The question here is which share of Cu replaced by Ag gives Sc2AlCu (Heusler) a lattice parameter a of 6.621 Å, within 0.008 Å. It is answered by a series of LDA calculations in VASP. Calculations are available only at the settings 0, 25, 50, 75 and 100 %.

A first calculation at 100 % gives a value of 6.704 Å. First run: extreme setting, value too high. Only the settings on one side remain, so 75 % comes next. Result: 6.662 Å. From the last two runs, a linear estimate puts the target at roughly 51 %. At 50 %, the nearest setting available, the result is 6.619 Å. The result falls within the tolerance, which ends the search after three runs.

All of the runs described so far are collected in the following table in the order in which they were made.

| share replaced (%) | a (Å) |
|---|---|
| 100 | 6.704 |
| 75 | 6.662 |
| 50 | 6.619 |